For SrTiMnSe4 (Imma), we look for the biaxial strain in the (001) plane at which the mean nearest-neighbour distance comes to 2.613 Å, allowing 0.002 Å either way. We use PET-OMat-S in UPET for each calculation. We can only run the calculations at the following settings: -3, -1.5, 0, +1.5 and +3 %. Values in between are not available.

We start at -3 % and get 2.589 Å. The current result is too low. We can use what we know, namely that stretching a crystal usually moves its atoms apart, to pick 0 % as the next setting. It gives 2.609 Å.

The value moved towards the target but did not reach it, so we continue to +1.5 % and get 2.620 Å. So the search ends without a match. The target, 2.613 Å, lies between the results of the neighbouring settings 0 % and +1.5 %, and neither is close enough. Of the two, 0 % comes closest with 2.609 Å. If we join the two results with a straight line, it crosses the target at about +0.5 %.